The search concerns ScGaO3 (R3c): which pressure gives a minimum direct gap of 4.114 eV, within 0.030 eV? It is carried out with PW91 in FLEUR. Structures were relaxed beforehand with PBE, not with the method used here. Calculations are possible at 0, 2.5, 5, 7.5 and 10 GPa and at no other setting.

First, 0 GPa is tried, giving 3.672 eV. An extreme setting was used first and produced a result below the target. Only one side of the range is left to search. 2.5 GPa gave 3.828 eV.

A straight line through the two latest results meets the target at about 7.1 GPa. The setting 7.5 GPa is taken as nearest and gives 4.123 eV. This is within the tolerance of the target, and the search ends.